Calculations with optB88-vdW in VASP determine the pressure at which the lattice parameter b of NiPtSiGe (Pm) comes to 3.57 Å, within 0.01 Å. Runs can be performed at 0, 5, 10 and 15 GPa and at no other setting.

The search begins at 5 GPa, giving 3.53 Å. The current value is too low. It is known that pressure usually shortens the lattice parameters, so the search moves to 0 GPa and obtains 3.57 Å. This meets the target within the tolerance, and no further runs are needed.